Using SevenNet with SevenNet-l3i5, runs for Co2Rh3Ru (C2/m) at different values of biaxial strain in the (001) plane are made until the volume per atom comes within 0.04 Å³ of 13.29 Å³. We can run at -1.2, 0, +1.2 and +2.4 %, with nothing in between.

A first run is made at -1.2 % and gives 12.97 Å³.

Because stretching a crystal usually gives it more volume, a value that is too low means stepping toward 0 %. Result: 13.18 Å³.

The value moved toward the target without reaching it. A run further along, at +2.4 %, returns 13.56 Å³.

Fitting a straight line to the last pair of runs points to about +0.7 %. At +1.2 %, the nearest setting on offer, the result is 13.38 Å³.

Between the neighbouring settings 0 % and +1.2 % the result passes 13.29 Å³, but neither run lands within tolerance. Best available is +1.2 % (13.38 Å³). Interpolating linearly gives about +0.7 %.